We want the lattice parameter a of ZnCd3Te3S (Amm2) to equal 4.37 Å, within 0.01 Å. The setting we vary is the share of Te replaced by Se. Each run is a Stillinger-Weber calculation in LAMMPS. Keep in mind that only a few settings are available. They are 0, 33.3, 66.7 and 100 %.

Our starting point is 100 %. There the calculation gives 4.17 Å. A result that is too low at the outermost setting leaves only one direction open. The subsequent run therefore used 33.3 %, for which the value was 4.29 Å. The direction was correct, but the step was too small. So we try 0 %. The result is 4.37 Å. This result is within the tolerance. No more runs are needed.